### Screening of crystals of space group R-3m for a specified maximum zone-centre phonon frequency without LO shift

We sought to identify which of 9 crystals of space group R-3m has a maximum zone-centre phonon frequency without LO shift of 484.96 cm⁻¹, to within 20.00 cm⁻¹, by calculating the maximum zone-centre phonon frequency without LO shift of one candidate at a time with MACE-MPA-0 in MACE.

For each candidate the mean atomic mass is already available, and the values are listed below.

| candidate | mean atomic mass (u) |
|---|---|
| BeAu4S6 | 89.9 |
| MgPb6Se7 | 130.0 |
| CoAg3 | 95.6 |
| Lu2BiSb | 170.2 |
| AuAsO2 | 76.0 |
| AlGa2In2N5 | 46.6 |
| ZnPb6Se7 | 133.0 |
| MgAl2N2 | 21.3 |
| CrMoN2 | 44.0 |

The selection relied on a trend seen in earlier results for crystals of space group R-3m, in which a higher mean atomic mass usually accompanies a lower maximum zone-centre phonon frequency without LO shift. The first candidate, MgAl2N2, gave a maximum zone-centre phonon frequency without LO shift of 634.24 cm⁻¹. Since the value was too high, AlGa2In2N5 was calculated next, its mean atomic mass of 46.6 u being higher. The result was 642.73 cm⁻¹. The calculation for AlGa2In2N5 moved the result in the wrong direction, showing that other factors besides the mean atomic mass play a part. The search went on. With the result above the target, the search moved to AuAsO2, whose mean atomic mass is higher at 76.0 u, and obtained 479.68 cm⁻¹. This crystal thus satisfies the target of 484.96 cm⁻¹ and concludes the search.